At what biaxial strain in the (001) plane does the density of Nb3AsP2 (Cm) equal 6.828 g/cm³ to within 0.009 g/cm³? This is determined by PBE calculations in VASP 6.6.1. Only the settings 0, +0.75, +1.5 and +2.25 % can be computed.

At 0 % the calculation yields 6.955 g/cm³. The current result is too high, and stretching a crystal usually lowers its density. The search therefore moves to +0.75 %. Result: 6.893 g/cm³. Assuming a straight line through the last two results, the target lies near +1.54 %. The run is made at the closest available setting, +1.5 %, and gives 6.832 g/cm³. The result, 6.832 g/cm³ at +1.5 %, lies within the tolerance. The search ends after three runs.